Which of 11 crystals of three elements has a minimum direct gap of 4.124 eV, within 0.100 eV? To answer this, the minimum direct gap was calculated one candidate at a time using WC in PySCF. For the structures, I used geometries that had been relaxed earlier with PBE. For each candidate, the mean atomic mass is already known, as shown in the table below.

| candidate | mean atomic mass (u) |
|---|---|
| RbHgF3 (cubic perovskite) | 68.6 |
| SiGeO4 (F-43m) | 27.5 |
| CsSnBr3 (cubic perovskite) | 98.3 |
| PbZrO3 (cubic perovskite) | 69.3 |
| GaAlAs2 (P-4m2) | 61.6 |
| SnSiO4 (F-43m) | 35.1 |
| BaTiO3 (cubic perovskite) | 46.6 |
| BaZrO3 (cubic perovskite) | 55.3 |
| AlBN2 (P3m1) | 16.5 |
| CsKBr2 (R-3m) | 83.0 |
| Ge2TeS (Cm) | 76.2 |

Earlier results for crystals of three elements show that those with a higher mean atomic mass mostly have a smaller minimum direct gap, and this trend was used to guide the choice of candidates.

1. The first candidate is AlBN2, whose minimum direct gap comes out as 4.690 eV.
2. The value is above the target, so the search moves to a candidate with a higher mean atomic mass. This is SiGeO4, whose mean atomic mass is 27.5 u, and it gives 4.030 eV.

Since this result lies within the tolerance, this crystal is the one being looked for, and the search was complete after two runs.